### Identifying a crystal with a specified longitudinal speed of sound among crystals of space group P-31m

We looked for a longitudinal speed of sound of 3.28 km/s, within 0.08 km/s, among 10 crystals of space group P-31m. One candidate at a time was calculated with PET-OMAD-S in UPET 0.3.1. The volume per atom of each candidate is known from earlier calculations and is listed below.

```json
[
  {"candidate": "SrAs2S6", "volume per atom (Å³)": 23.091},
  {"candidate": "SrAs2O6", "volume per atom (Å³)": 12.716},
  {"candidate": "MgSn2Br6", "volume per atom (Å³)": 30.625},
  {"candidate": "Li2NbF6", "volume per atom (Å³)": 10.770},
  {"candidate": "W2C", "volume per atom (Å³)": 12.355},
  {"candidate": "BaW2O6", "volume per atom (Å³)": 15.166},
  {"candidate": "HgAs2O6", "volume per atom (Å³)": 11.696},
  {"candidate": "AuPd2Te6", "volume per atom (Å³)": 24.291},
  {"candidate": "PbSb2O6", "volume per atom (Å³)": 14.743},
  {"candidate": "Li2HfF6", "volume per atom (Å³)": 10.922}
]
```

Among crystals of space group P-31m, a larger volume per atom mostly goes with a lower longitudinal speed of sound, according to earlier results. We use this to guide the search. We started with PbSb2O6, which gave 4.74 km/s. Since the value was above the target, we chose a crystal with a larger volume per atom. The choice was AuPd2Te6, at 24.291 Å³, which gave 3.56 km/s. With the result above the target, we turned to MgSn2Br6, whose volume per atom of 30.625 Å³ is larger. It yielded 3.24 km/s. It is therefore the crystal that was looked for. The search required three runs.